### Adjusting biaxial strain in the (11-20) plane to set the in-plane stress of LiTaO3 (R3c)

The question was at which biaxial strain in the (11-20) plane the in-plane stress of LiTaO3 (R3c) reached -7.401 GPa, within 0.700 GPa. It was answered with PBEsol calculations in VASP 6.6.1. Runs were available for -2.4, -1.2, +1.2 and +2.4 %, and only for these.

At -1.2 %, the starting point, the result was -3.781 GPa.

The result up to this point was too high, and more stretching needs more tensile stress. The search accordingly moved to -2.4 %, where the value was -7.838 GPa.

Since this met the target within the tolerance, the search was complete after two runs.